Which of 10 crystals of space group P-4m2 has a volume per atom of 13.48 Å³, within 0.70 Å³? We calculated the volume per atom for one candidate at a time with r2SCAN+rVV10 in the unnamed code.

For all candidates the mean atomic mass is already available:

| candidate | mean atomic mass (u) |
|---|---|
| MgMnS2 | 35.8 |
| SiSnS4 | 45.8 |
| Li2MnCoP2 | 31.6 |
| ZrTiCo2As2 | 67.8 |
| GaAlN2 | 31.2 |
| SiGe3 | 61.5 |
| MgMnSe2 | 59.3 |
| CuHgI4 | 128.6 |
| Ba3Sr3GaBiO2 | 98.6 |
| MgZnO2 | 30.4 |

Earlier results for crystals of space group P-4m2 suggest that the volume per atom is mostly larger where the mean atomic mass is higher, and the search uses this as a guide.

The search starts with SiSnS4, giving 23.28 Å³.

Above the target, hence a lower mean atomic mass: MgZnO2, with 30.4 u, gives 11.71 Å³.

From the last two runs, a linear estimate points to a mean atomic mass of about 32.8 u. Li2MnCoP2, with 31.6 u, is closest among the rest and yields 13.15 Å³.

This is the crystal sought, so the search ends here.